We want to find the strain along [001] under uniaxial stress at which LiF (rock salt) has a minimum direct gap of 9.084 eV, give or take 0.007 eV. To get there, we run PBEsol in VASP 6.6.1. The runs are limited to -0.8, 0, +0.8 and +1.6 %, with nothing in between.

Our first run is at +0.8 %, and it comes out at 9.037 eV. The value is below the target, but one run doesn't tell us which way to move. At 0 % we get 9.088 eV. This result meets the target within the tolerance, and with two runs made, we're finished. Between the runs, exactly 9.084 eV would fall at approximately +0.063 %, by interpolation.